The thickness of a hydrogen-capped film with (001) faces at which Sn (diamond) reaches a given band gap

At what thickness of a hydrogen-capped film with (001) faces does the band gap of Sn (diamond) come to 0.594 eV, within 0.060 eV? This is answered by calculations with LDA, carried out in SIESTA. Calculations exist at 4.9, 6.5, 8.2 and 9.8 Å. Settings in between were not run.

Starting at 6.5 Å, the calculation gives 1.207 eV. This is too high. With one run it is not yet clear which way to go, so a second run is made at 9.8 Å. It gives 0.626 eV. That lies close enough to the target of 0.594 eV, so no further runs are needed.